### A target mean nearest-neighbour distance among crystals of three elements

This search covers 13 crystals of three elements. The goal is a mean nearest-neighbour distance of 2.4867 Å, within 0.0400 Å. Each candidate is calculated in turn with r2SCAN in the unnamed code. The table below gives the known mean atomic mass of every candidate.

```
candidate         mean atomic mass (u)
In3AuPd4 (P-6m2)                 120.9
VPdPt (Pmmn)                     117.5
ZrWO5 (Pm)                        50.7
CuPbTe2 (P4/nmm)                 131.5
ZnIn2Se4 (I-4)                    87.3
Fe2Ni4Pt3 (C2/m)                 103.5
KLuS2 (R-3m)                      69.5
MgZrO3 (P4mm)                     32.7
Nb2AsP (Imm2)                     72.9
Ga4P3N (Pm-3m)                    48.2
ZnIn2Te4 (I-4)                   115.1
SrBeO2 (Cmcm)                     32.2
TiSO5 (Pnma)                      22.8
```

Earlier results for crystals of three elements show a trend. Those with a higher mean atomic mass mostly have a larger mean nearest-neighbour distance. This trend guides the choice of candidates.

The first crystal tried is TiSO5, with a mean nearest-neighbour distance of 1.5570 Å.

The value falls short of the target. The search moves to a higher mean atomic mass. Fe2Ni4Pt3 has 103.5 u and gives 2.5579 Å.

The linear estimate for the mean atomic mass is about 97.8 u. Of the remaining crystals, ZnIn2Se4 is closest, at 87.3 u. The value is 2.5110 Å.

This crystal meets the target. No further candidates were checked.